Using SIESTA with PBEsol, runs at several settings were made to find the share of Se replaced by Te at which the mean nearest-neighbour distance of ZnCd3Se4 (P-43m) is 2.6238 Å, within 0.0090 Å. Only the settings 0, 25, 50, 75 and 100 % were available for the runs.

The search begins at 50 %, where the result is 2.6004 Å.

As the value so far is too low and one run gives no direction, a second calculation at 0 % was carried out, with the result 2.5390 Å.

The last two runs give a straight line that meets the target at roughly 69 %, and the run at the closest available setting, 75 %, gives 2.6268 Å.

Since this result lies within the tolerance, the search was complete after three runs.